To find a crystal with a bulk modulus of 31.98 GPa (within 1.00 GPa) among 8 crystals of space group P-4m2 that contain tin, I ran PBE calculations in the unnamed code, one candidate after another.

From earlier calculations, the mean nearest-neighbour distance of each candidate is as follows:

```
candidate    mean nearest-neighbour distance (Å)
SrCa3Hg2Sn2                                3.351
Ge3Sn                                      2.567
GeSn2C                                     2.385
Si3Sn                                      2.455
SiGe2Sn                                    2.516
SiSn3                                      2.716
Sr3CaHg2Sn2                                3.441
GeSn3O8                                    2.009
```

I chose candidates with one trend in mind: in earlier results for crystals of space group P-4m2 that contain tin, those with a larger mean nearest-neighbour distance tend to have a lower bulk modulus. GeSn3O8 was calculated first and gave a bulk modulus of 143.42 GPa. Being above the target, this pointed towards a larger mean nearest-neighbour distance, so I took Sr3CaHg2Sn2 next, with a mean nearest-neighbour distance of 3.441 Å, and got 31.90 GPa. So this is the crystal in question, and the search ended after two runs.